### ThNi2P2 (P4/nmm): adjusting biaxial strain in the (100) plane to reach a given mean nearest-neighbour distance

I ask at which biaxial strain in the (100) plane the mean nearest-neighbour distance of ThNi2P2 (P4/nmm) reaches 2.4482 Å, within 0.0006 Å, and answer it with SevenNet-l3i5 calculations in SevenNet. Calculations can be done at 0, +0.75, +1.5 and +2.25 % and at no other settings.

Beginning with +0.75 %, I get 2.4574 Å.

The value is above the target. A single run does not tell me the direction, so I try +2.25 % next and get 2.4482 Å. This result lies close enough to 2.4482 Å, and the search ends after two runs.